**Targeting a prescribed volume per atom of CdSe (zinc blende) via the pressure**

For CdSe (zinc blende), the pressure required for a volume per atom of 29.5 Å³ within 0.2 Å³ is located by successive PET-OMat-S runs in UPET. Calculations are available only at the following settings: 0, 1.5, 3 and 4.5 GPa.

An initial run at 3 GPa gives 28.2 Å³. The current value is too low. Since pressure lowers the volume per atom, the next run uses 0 GPa and gives 29.9 Å³. The results at 0 GPa and 3 GPa bracket the target. A run at 1.5 GPa, between them, yields 29.0 Å³. No setting meets the tolerance. The target of 29.5 Å³ lies between the results for 0 GPa and 1.5 GPa, which are neighbouring settings, but neither result is close enough. The closest is 0 GPa, at 29.9 Å³. Linear interpolation between the two places the target at about 0.7 GPa.

For reference, the full set of runs is tabulated below in order of execution.

\begin{tabular}{lr}
\hline
pressure (GPa) & volume per atom (Å³) \\
\hline
3 & 28.2 \\
0 & 29.9 \\
1.5 & 29.0 \\
\hline
\end{tabular}